The lattice parameter a of Zr3Cu4Si2 (P-62m) is to be brought to 6.6152 Å, within 0.0200 Å, by adjusting the share of Cu replaced by Pd. Each run is a PBEsol calculation in GPAW. Calculations are available at the following settings only: 0, 25, 50, 75 and 100 %.

A first run at 100 % gives 6.7557 Å.
At the extreme setting used first, the value was too high. This leaves only the settings on one side to be tried. The run at 75 % gives 6.6275 Å.
That result lies within the tolerance, and the search is complete.